Searching films that contain indium for a target ionisation energy

Which of 10 films that contain indium has an ionisation energy of 5.029 eV, within 0.020 eV? This is found by calculations with PBE+D4 in CP2K, one candidate at a time. The crystal structures were relaxed beforehand with PBEsol. This is a different method. Values of band gap from earlier calculations are available for all candidates. They are shown here.

| candidate | crystal structure | film | band gap (eV) |
|---|---|---|---|
| Al2In3As4N(010) | R3m | 6.0 Å | 0.4 |
| InAs(110) | zinc blende | 4.3 Å | 1.5 |
| InP(110) | zinc blende | 10.4 Å | 1.1 |
| AlInTeC(11-20) | R3m | 3.6 Å | 1.0 |
| In2AsN(11-20) | P3m1 | 7.7 Å | 0.4 |
| GaIn4As5(11-20) | R3m | 8.5 Å | 1.0 |
| InCuO2(11-20) | P6_3/mmc | 6.6 Å | 0.2 |
| Ga3In3As5P(100) | – | 12 Å, P at the surface | 1.0 |
| Ga3In3SbAs5(100) | – | 12 Å, Sb at the surface | 1.0 |
| GaIn2As2N(100) | Imm2 | 3.8 Å | 1.6 |

Among films that contain indium, a larger band gap has mostly been found together with a higher ionisation energy. The choice of candidates is guided by this.

A first calculation is made for Ga3In3As5P(100). It gives 5.128 eV. The result is too high. A smaller band gap is therefore sought. Al2In3As4N(010) is chosen (0.4 eV), and it gives 5.023 eV. This is the crystal that was looked for, and the search ends.